Of 13 crystals that contain tantalum, which reaches an elastic constant C11 of 212 GPa (tolerance 10 GPa)? Each candidate is calculated in turn with PET-OMAD-S in UPET 0.3.1. Earlier calculations give the following formation energy for the candidates.

| candidate | structure | formation energy (eV/atom) |
|---|---|---|
| TaN | rock salt | -1.085 |
| TaAlAgRu | F-43m | -0.112 |
| Ta6SnPb | Pm-3 | 0.078 |
| Ta2V3MoC6 | P3m1 | -0.458 |
| TaNb3V2N6 | P-62m | -1.330 |
| Ta3GeSnC3 | R3m | 0.391 |
| TaVMoP3 | P-6 | -0.913 |
| TaAgPtRu | F-43m | -0.095 |
| ZrTaN2 | P-6 | -1.509 |
| TaNbP2 | P4/mmm | -0.589 |
| TaSi5C6 | R3 | -0.074 |
| HfTa2C3 | I4/mmm | -0.825 |
| TaV4Si3 | I4/mcm | -0.555 |

For crystals that contain tantalum, formation energy and elastic constant C11 have mostly moved in opposite directions in earlier results: a higher formation energy, a lower elastic constant C11. Candidates are picked accordingly.

For TaV4Si3, calculated first, the result is 394 GPa.

Since the value is above the target, Ta6SnPb follows, with its higher formation energy of 0.078 eV/atom. It gives 313 GPa.

The result is too high. The next candidate is Ta3GeSnC3, with a higher formation energy of 0.391 eV/atom. It gives 218 GPa.

The target was 212 GPa, and this crystal meets it. Search stopped after three runs.